**Tuning the strain normal to the plane of Mg2ZnCdSeS3 (Cm) through the biaxial strain in the (001) plane**

The aim of this part of the work was to locate the biaxial strain in the (001) plane for which the strain normal to the plane of Mg2ZnCdSeS3 (Cm) equals 1.5 % within a tolerance of 0.3 %. The calculations were carried out with r2SCAN in VASP. Since runs are possible only at -2.4, -1.2, +1.2 and +2.4 %, the answer is restricted to these values.

An initial calculation at +2.4 % yields -3.4 %.

It is known that a crystal that is stretched in a plane usually gets thinner across it. As the current result was too low, this pointed to -1.2 % as the next setting, and the run there gave 1.6 %.

This value lies within the tolerance, so the search was complete after two runs.

If one interpolates between the runs, the target of exactly 1.5 % is reached near -1.13 %.